This entry searches 10 point defects in crystals that contain aluminium for a substitution energy of 3.6 eV. A deviation of 0.1 eV is accepted. Each candidate is calculated in turn with r2SCAN in the unnamed code. Earlier calculations provide the distance to the site's neighbours for all candidates. The table gives them.

```json
[
  {"candidate": "YSc3Al2N6", "crystal structure": "C2", "defect": "Sn-doped, cell of 36 atoms", "mean distance to neighbours (Å)": 2.24},
  {"candidate": "Al2O3", "crystal structure": "R-3c", "defect": "Ag-doped, cell of 70 atoms", "mean distance to neighbours (Å)": 2.10},
  {"candidate": "AlCuPt2", "crystal structure": "P4/mmm", "defect": "Sn-doped, cell of 32 atoms", "mean distance to neighbours (Å)": 2.76},
  {"candidate": "Al3NiCuPt", "crystal structure": "R3m", "defect": "Fe-doped, cell of 24 atoms", "mean distance to neighbours (Å)": 2.73},
  {"candidate": "Al4SbP3", "crystal structure": "R3m", "defect": "Fe-doped, cell of 32 atoms", "mean distance to neighbours (Å)": 2.38},
  {"candidate": "AlGa2AsP2", "crystal structure": "P3m1", "defect": "Si-doped, cell of 24 atoms", "mean distance to neighbours (Å)": 2.40},
  {"candidate": "TiAl2", "crystal structure": "I4_1/amd", "defect": "V-doped, cell of 24 atoms", "mean distance to neighbours (Å)": 2.79},
  {"candidate": "GaAl3N4", "crystal structure": "Pm", "defect": "Mg-doped, cell of 32 atoms", "mean distance to neighbours (Å)": 2.04},
  {"candidate": "ZrHfAl4C5", "crystal structure": "R3m", "defect": "Cl-doped, cell of 33 atoms", "mean distance to neighbours (Å)": 2.67},
  {"candidate": "SrAl2GaSi", "crystal structure": "P-3m1", "defect": "Sn-doped, cell of 40 atoms", "mean distance to neighbours (Å)": 2.73}
]
```

Earlier results for point defects in crystals that contain aluminium show a trend. Those with a larger distance to the site's neighbours mostly have a lower substitution energy. This guides the choice of candidate. First, Sn-doped AlCuPt2 is calculated. It gives 1.7 eV. The target is higher. Hence Cl-doped ZrHfAl4C5 is tried, whose distance to the site's neighbours is smaller at 2.67 Å. Its value is −0.5 eV. The calculation for Cl-doped ZrHfAl4C5 did not bring the target closer. Clearly the distance to the site's neighbours does not decide alone. The search continues. A result that is too low calls for a smaller distance to the site's neighbours. The candidate Sn-doped YSc3Al2N6 has 2.24 Å. It yields 3.6 eV. This result meets the target of 3.6 eV. The search ends with this crystal.